The aim is to find the share of In replaced by Al at which InN (zinc blende) has a lattice parameter a of 4.3601 Å within 0.0300 Å, using r2SCAN calculations in the unnamed plane-wave code. Runs are available only at 0, 25, 50, 75 and 100 %.

A first calculation at 75 % yields 4.5232 Å. Since the result lies above the target and the direction of change is not yet known, a second run follows at 50 %: 4.6766 Å. The direction was wrong. A run at 100 %, on the opposite side, gives 4.3698 Å. The result matches the target of 4.3601 Å within the tolerance, so the search stops after three runs.